We look for the pressure that brings the Fermi velocity of Pt3Sn (Cu3Au type) to 3.110 ×10⁵ m/s within 0.005 ×10⁵ m/s, calculating with PBEsol in SIESTA. Calculations are available only at the following settings: 0, 2, 4, 6 and 8 GPa.

Starting at 0 GPa, the result is 3.082 ×10⁵ m/s.

At the outer end of the range, the first run fell short of the target. This leaves one direction open, and the protocol continues with 2 GPa. The value obtained there is 3.110 ×10⁵ m/s.

With this the target of 3.110 ×10⁵ m/s is met within the tolerance, and the search is complete.